Among 11 crystals of space group P-3m1, a crystal with a longitudinal speed of sound of 6.342 km/s, within 0.200 km/s, was sought by calculating the longitudinal speed of sound of one candidate after another with PET-OMAD-S in UPET 0.3.1. The table below gives the known mean atomic mass of every candidate.

```
candidate,mean atomic mass (u)
LiGaS2,35.20
VMoC2,42.73
Al3Co2Rh,50.29
Zn2BeCu3,55.07
Hf2TiN3,74.48
Ba2SrHg3,160.67
ZrTi2Os3,126.27
HfTi2C2N,52.04
RhRu,101.99
SrCd2P2,74.88
LiCu2AgTe2,82.85
```

The choice was guided by earlier results for crystals of space group P-3m1, in which a higher mean atomic mass usually accompanied a lower longitudinal speed of sound.

The search begins with VMoC2, which gives 9.069 km/s.

As the value is above the target, RhRu is chosen next for its higher mean atomic mass of 101.99 u, and it gives 6.429 km/s.

Its result meets the target of 6.342 km/s within the tolerance, which identifies it as the crystal sought.